Search among crystals that contain oxygen for a specified mean nearest-neighbour distance

Question: which of 11 crystals that contain oxygen has a mean nearest-neighbour distance of 2.1679 Å, within 0.0200 Å? The mean nearest-neighbour distance is calculated for one candidate at a time with SevenNet-0 in SevenNet.

Each candidate's mean atomic mass is available beforehand, as listed here.

| candidate | structure | mean atomic mass (u) |
|---|---|---|
| PbTiO3 | P4mm | 60.6 |
| BaSrZn2O4 | Amm2 | 52.5 |
| Cs2Sc2SO3 | R-3m | 54.5 |
| InBiTeO2 | I4mm | 96.7 |
| Y2TiAlO6 | P4/mmm | 34.9 |
| Ru2Ge3SnO9 | P4/mmm | 45.5 |
| Ce2AsO2 | I4/mmm | 77.4 |
| Cd3SnO | Pm-3m | 94.4 |
| Si3SnO8 | Fmm2 | 27.6 |
| Ag2Au2SeO | Amm2 | 117.4 |
| HfGeO4 | Pnc2 | 52.5 |

Within crystals that contain oxygen, the mean atomic mass and the mean nearest-neighbour distance have tended to rise together: those with a higher mean atomic mass mostly have a larger mean nearest-neighbour distance. This informs the choice.

First up is Ce2AsO2, at 2.5174 Å. With the result too high, the search moves to Ru2Ge3SnO9, whose mean atomic mass is 45.5 u, a lower value. It yields 2.0672 Å. The value is below target. A higher mean atomic mass should help, so Cs2Sc2SO3 (mean atomic mass 54.5 u) was run next and gives 2.4717 Å. That is too high, so a crystal with a lower mean atomic mass is next: BaSrZn2O4, with a mean atomic mass of 52.5 u. It gives 2.1770 Å. That matches the target of 2.1679 Å, and the search ends after four runs.